Searching crystals of two elements for a target band gap

Which of these 11 crystals of two elements has a band gap of 1.73 eV, within 0.20 eV? We find out by running r2SCAN0 in VASP on one candidate at a time. The structures we start from come out of an earlier relaxation with r2SCAN, not with the method used here. The mean atomic mass is known for each crystal, and we list it below:

| candidate | structure | mean atomic mass (u) |
|---|---|---|
| Ga4C3 | R-3m | 45.0 |
| Al4C3 | R-3m | 20.6 |
| SnO2 | I4_1/amd | 50.2 |
| MgS | zinc blende | 28.2 |
| GaN | wurtzite | 41.9 |
| AlN | WC type | 20.5 |
| MgTe | NiAs type | 76.0 |
| FeF2 | P4_2/mnm | 31.3 |
| Mg2Sn | antifluorite | 55.8 |
| Si5Ge3 | Pmm2 | 44.8 |
| BeO | P4_2/mnm | 12.5 |

We lean on a trend from earlier results. In crystals of two elements, the ones with a higher mean atomic mass mostly show a smaller band gap, and that tells us where to look.

We begin with MgS and get 5.60 eV. The result is above the target, so we go for a higher mean atomic mass. With Mg2Sn, at 55.8 u, we get 0.00 eV. The linear estimate from our last two results points to a mean atomic mass of about 47.3 u. We take Ga4C3, nearest at 45.0 u, and get 1.91 eV. That matches what we want, so this crystal is our answer.